Using PBEsol in VASP, I search for the thickness of a film with (0001) faces that gives VSi2 (P6_422) a work function of 4.196 eV, with a tolerance of 0.003 eV. The workflow only runs at a fixed set of settings, so I can choose among 4.2, 6.3, 8.4 and 10.6 Å and no other values.

The run at 10.6 Å comes first and gives 4.190 eV. Because the first run, at the end of the range, gave a value that was too low, I could only move in one direction. I chose 8.4 Å and obtained 4.197 eV. This result is close enough to the target of 4.196 eV, and I end the search after two runs.